The question was at which biaxial strain in the (001) plane the strain normal to the plane of BaSrHf2O6 (Fm-3m) reached -0.634 %, within 0.100 %. We answered it with PBEsol calculations in Quantum ESPRESSO 7.5. The answer had to come from runs at -3, -1.5, +1.5 and +3 %. Those were the only settings allowed.

The search began at -1.5 %, which gave 0.713 %. We had a value that was too high. The physics was clear: a crystal that is stretched in a plane usually gets thinner across it. So +1.5 % came next. Its result was -0.641 %. The target of -0.634 % was met at +1.5 %, with -0.641 %. That took two runs.